## Searching crystals of space group Imma for a target shear modulus

Goal: find among 8 crystals of space group Imma one with a shear modulus of 170.81 GPa within 4.00 GPa. Candidates are calculated one after another using PET-OMAD-S in UPET 0.3.1. For each candidate, the mean nearest-neighbour distance is already known from earlier calculations. The values are:

```
candidate	mean nearest-neighbour distance (Å)
TiVMo	2.6529
ScTaC2	2.2221
HfSnS4	2.5437
TiSnS4	2.4518
ZrSnS4	2.5500
K2Li2SeS	2.7623
Ge2SnN4	1.9594
LuAlSn	2.8891
```

Guide for this search: among crystals of space group Imma, those with a larger mean nearest-neighbour distance mostly have a lower shear modulus. This comes from earlier results.

The search starts with LuAlSn, which gives 23.25 GPa.

The value is too low, so the search moves to a smaller mean nearest-neighbour distance. ScTaC2 has 2.2221 Å, and its result is 172.01 GPa.

This is the crystal that was looked for. The search ends here.